## Finding a suitable shear modulus among crystals of space group Imma

The task is to find which of 11 crystals of space group Imma has a shear modulus of 105.4 GPa, within 3.0 GPa. We shall calculate the shear modulus with PBEsol in VASP, taking one candidate after another.

The table below lists the formation energy of each candidate, taken from earlier calculations.

| candidate | formation energy (eV/atom) |
|---|---|
| Sr3SiS | -0.976 |
| SnSO | -0.979 |
| MgScGaO4 | -2.780 |
| Ca3SiS | -1.018 |
| K2Mg2SbAs | -0.627 |
| ZrHfSi2S2 | -1.295 |
| ScAlO3 | -3.321 |
| MgGaInO4 | -2.081 |
| Mg2H3F | -1.030 |
| AlInO3 | -2.334 |
| Y2HfTiO7 | -3.573 |

A helpful pattern from earlier results on crystals of space group Imma is that a higher formation energy usually comes with a lower shear modulus. We follow it when choosing.

We begin with K2Mg2SbAs, which gives a shear modulus of 16.3 GPa.

We are below the target, so we go to ScAlO3, whose formation energy is lower at -3.321 eV/atom. This gives 90.3 GPa.

Too low. Following the rule of thumb, we move to a lower formation energy and try Y2HfTiO7 (-3.573 eV/atom), which gives 102.4 GPa.

The result is near enough to 105.4 GPa, and this crystal is the one we wanted.